The biaxial strain in the (0001) plane at which Si3Ge (P3m1) attains an in-plane stress of -5.7 GPa, within 0.5 GPa, is sought through calculations with PBE in CP2K 2026.2. Values exist only at -2.4, -1.2, +1.2 and +2.4 %, with no intermediate settings.

The first run, at +2.4 %, gives 4.5 GPa. The result is too high, and because more stretching needs more tensile stress, the correction points toward +1.2 %. The run there gives 2.4 GPa.

By a straight line through the two latest runs, the target lies at about -3.4 %, so -2.4 % is next, giving -5.4 GPa. As this lies within the tolerance, no further runs are needed. The search took three runs.